At which share of Ti replaced by Zr does the density of TiB2 (P6/mmm) reach 4.4 g/cm³, within 0.1 g/cm³? Runs with PBE in ABINIT 10.8.3 answer this. The choice is limited to 0, 33.3, 66.7 and 100 %, since calculations are possible at these settings and at no others.

The search begins at 100 %, with a result of 6.1 g/cm³. The search began at the limit of the available settings, and the result there was too high. With only one direction left open, the next run took 66.7 % and returned 5.6 g/cm³. Right direction, too small a step. The next run, at 0 %, gives 4.5 g/cm³. This is within the tolerance. The search is complete after three runs.